The question addressed was at what strain along [0001] under uniaxial stress the mean nearest-neighbour distance of GeSn (wurtzite) would be 2.6802 Å, with a tolerance of 0.0010 Å. It was answered by a series of PW91 calculations in GPAW. The calculations were restricted to -2.4, -1.2, 0, +1.2 and +2.4 %, and no other settings were available.

The first run, at +2.4 %, gave 2.6877 Å.

The current value was too high, and because stretching a crystal usually moves its atoms apart, the search turned to the side this implied. At +1.2 % the result was 2.6838 Å.

Drawing a straight line through the two most recent results gave an estimate of about +0.1 %. At 0 %, the nearest setting available, the value was 2.6800 Å.

As this was within the tolerance, the search stopped at that point.